I searched for the strain along [11-20] under uniaxial stress at which the band gap of Ga2TeSe (P3m1) comes to 0.223 eV, with a tolerance of 0.006 eV, running PBE+D3(BJ) in GPAW 26.7.0. For this I'm restricted to runs at -1.6, -0.8, 0 and +0.8 %.

First I tried 0 %. That gives 0.182 eV. That falls short of the target. With only one run the direction is unknown, so I checked -1.6 %, which gives 0.274 eV. A linear estimate from the last two runs gives roughly -0.71 %, so the next run was at -0.8 %, the closest I can do, with 0.225 eV. Since this is within the tolerance, I ended the search here.

To sum up, here is each run in the sequence I carried them out:

| strain (%) | band gap (eV) |
|---|---|
| 0 | 0.182 |
| -1.6 | 0.274 |
| -0.8 | 0.225 |